The goal is to find the biaxial strain in the (001) plane at which the density for TaNbP2 (Imm2) comes to 8.66 g/cm³, within 0.01 g/cm³. I ran PBE calculations in GPAW at several settings. For reference, the setup only allows runs at -1.6, -0.8, 0, +0.8 and +1.6 %.

At 0 %, the first calculation comes out at 8.74 g/cm³. The value so far is too high. Since stretching a crystal usually lowers its density, the next setting to try is +1.6 %, which gave 8.60 g/cm³. Drawing a straight line through the last two results puts the target at roughly +0.91 %. The closest available setting, +0.8 %, gives 8.66 g/cm³. Good enough, as it's inside the tolerance, and the search ends there.